**Finding the biaxial strain in its plane that gives InClO (single layer) a target film height**

Using PBE in Quantum ESPRESSO, the biaxial strain in its plane was adjusted from run to run to bring the film height of InClO (single layer) to 5.646 Å, within 0.010 Å. The available settings are limited to -1.2, 0, +1.2 and +2.4 %.

The search begins at 0 %, which yields 5.676 Å.
As the result exceeds the target and one run cannot indicate the way to go, a further calculation is done at -1.2 %, with a result of 5.737 Å.
Reversing direction, the next calculation is at +1.2 %. It gives 5.618 Å.
The search ends without a match. The target of 5.646 Å lies between the results for 0 % and +1.2 %, which are neighbours among the available settings, yet both are outside the tolerance. +1.2 % comes closest with 5.618 Å. Interpolating linearly gives roughly +0.6 %.